A search among crystals of space group P4_2/nmc for a given band gap

To identify which of 10 crystals of space group P4_2/nmc has a band gap of 0.84 eV, within 0.20 eV, candidates are calculated singly with PBE in the unnamed code.

The volume per atom of each candidate is known from earlier calculations and is listed below.

```
candidate  volume per atom (Å³)
SnSe2                     36.62
Zr2F                      18.85
TiO2                      10.19
HfO2                      11.40
ZrO2                      11.55
YZr2                      28.81
CaNb2                     26.07
PbO2                      13.70
CaSi2S2                   24.63
SnO2                      11.90
```

Earlier results for crystals of space group P4_2/nmc show that a larger volume per atom mostly comes with a smaller band gap. This trend guides the choice of candidates.

The search starts with Zr2F, which gives 0.00 eV. Since the value falls short of the target, a crystal with a smaller volume per atom is chosen next. This is PbO2, at 13.70 Å³, which gives 0.00 eV. With the result too low, the search turns to a smaller volume per atom. TiO2, with 10.19 Å³, gives 2.54 eV. From a straight line through the last two results, the target corresponds to a volume per atom of about 12.54 Å³. The nearest candidate left is SnO2, with 11.90 Å³. It gives 0.79 eV. This crystal therefore meets the criterion, and the search stops after four runs.